### Searching among crystals of space group Imm2 for a target band gap

Which of these 12 crystals of space group Imm2 has a band gap of 0.72 eV, within 0.10 eV? We calculate the band gap with PBE in CP2K, one candidate at a time. The structures used here had already been relaxed with another method, PBEsol. The mean atomic mass of all candidates is known beforehand and is given in the table.

| candidate | mean atomic mass (u) |
|---|---|
| SrZrAl2O6 | 33 |
| TiZn2Ni2SiO8 | 32 |
| Ta2CN | 97 |
| CaZrAl2O6 | 28 |
| YScGaN3 | 41 |
| Al2Ga3Sb4As | 83 |
| BaSrCdO3 | 64 |
| Al3In2AsP4 | 51 |
| Nb6AsP5 | 66 |
| HfTiCrN3 | 53 |
| TiSiGeSnO8 | 33 |
| BaZrAl2O6 | 38 |

Earlier results for crystals of space group Imm2 show that those with a higher mean atomic mass mostly have a smaller band gap. We use this to guide the choice.

1. We begin with TiZn2Ni2SiO8, which gives 1.31 eV.
2. The result is above the target, so the next candidate should have a higher mean atomic mass. We take YScGaN3, whose mean atomic mass is 41 u, and get 0.94 eV.
3. A straight line through the last two results puts the target at a mean atomic mass of about 46 u. Of the candidates left, Al3In2AsP4 comes nearest, with 51 u, and it gives 1.54 eV.
4. With Al3In2AsP4, the result moved away from the target although the mean atomic mass pointed the other way. We take this into account and go on. To bring the result down, we pick a crystal with a higher mean atomic mass, namely BaSrCdO3 at 64 u. The calculation gives 0.78 eV.

This result agrees with 0.72 eV within the tolerance, and the search ends with this crystal after four runs.